One at a time, candidates from 11 crystals that contain tin are calculated with WC in Quantum ESPRESSO until one shows a band gap of 0.55 eV, within 0.08 eV. The geometries come from an earlier relaxation with PBEsol.

The mean atomic mass of each candidate is already known and is listed below.

```
candidate  structure  mean atomic mass (u)
SiGeSn2O8         C2                  38.8
ZnSnO3           R3c                  46.4
GeSnO4          Cmmm                  42.6
HgSnS2          P3m1                  95.9
SrSnCO          P3m1                  58.6
ZrSnSe2S2         C2                  72.0
Fe2SnPbO6         R3                  53.4
ZrSnPb2O6       Pmm2                  72.0
Ba2TiSnO6       Amm2                  53.7
SnSiO4            P2                  35.1
CuAgPdSn          Pm                  99.1
```

Among crystals that contain tin, a higher mean atomic mass has mostly gone together with a smaller band gap in earlier results, and the choice of candidates follows this trend. First, SrSnCO is calculated. Its band gap comes out as 0.36 eV. Too low a result calls for a lower mean atomic mass. The choice falls on Fe2SnPbO6, whose mean atomic mass is 53.4 u, and it gives 0.50 eV. This crystal meets the target, and the search ends after two runs.